The mean nearest-neighbour distance of TiTaSi3Ge (C2) is to be brought to 2.5635 Å, within 0.0010 Å, by choosing the pressure. Each run is a PET-OMat-S calculation in UPET. Calculations can only be run at the following settings: 0, 1.5, 3, 4.5 and 6 GPa.

Run 1 at 0 GPa: 2.5762 Å. So far the result is too high, and pressure usually brings the atoms closer together. This points to 3 GPa, where we obtain 2.5636 Å. Result: 3 GPa gives 2.5636 Å, which meets the target. Two runs were needed in all.